For GaCuO2 (R-3m), we are looking for the pressure that gives a band gap of 1.06 eV within 0.01 eV. Each run is a PBEsol calculation in the unnamed plane-wave code. Only 0, 2.5, 5, 7.5 and 10 GPa are open to us as settings for the runs.

We started at 0 GPa and got 0.93 eV.

A value that is too low from the very end of the range narrows things down to one side. Our next run therefore used 2.5 GPa, and it returned 1.00 eV.

Following a straight line through the last two runs, the target should be near 4.6 GPa. At 5 GPa, the nearest setting available, we get 1.06 eV.

That is within the tolerance, so the search ends here after three runs.